This page tracks a search: what thickness of a film with (001) faces brings the electron affinity of MgO (rock salt) to 1.27 eV, to within 0.01 eV? The calculations use LDA in SIESTA 5.4.2. The workflow accepts only 6.3, 8.4, 10.5 and 12.6 Å as settings, so the answer has to come from this list.

The first run, at 10.5 Å, gives 1.31 eV. Since the value is too high and one point gives no direction, we add a run at 12.6 Å, which yields 1.26 eV. That is close enough to the target of 1.27 eV, and the search ends.